## On the strain along [010] under uniaxial stress required for a given band gap of MgGa2O4 (Imma)

The aim is to find the strain along [010] under uniaxial stress at which the band gap of MgGa2O4 (Imma) equals 2.723 eV, within a tolerance of 0.005 eV. The calculations use PBEsol in SIESTA 5.4.2. Relaxation of the crystal structures was carried out in advance with r2SCAN. The set of settings at which calculations were possible is limited to -2.4, -1.6, -0.8 and 0 %.

The first calculation, at −0.8 %, gives 2.668 eV. The result falls short of the target, but one run alone does not show which way to move. A second run at 0 % gives 2.632 eV. This step proved to be in the wrong direction, and the next calculation is made on the other side, at −1.6 %. The value obtained is 2.698 eV. The last two results, joined by a straight line, indicate a setting of about −2.21 %. The next run uses the closest available value, −2.4 %, and gives 2.725 eV. This value meets the target of 2.723 eV within the tolerance, so no further runs are required.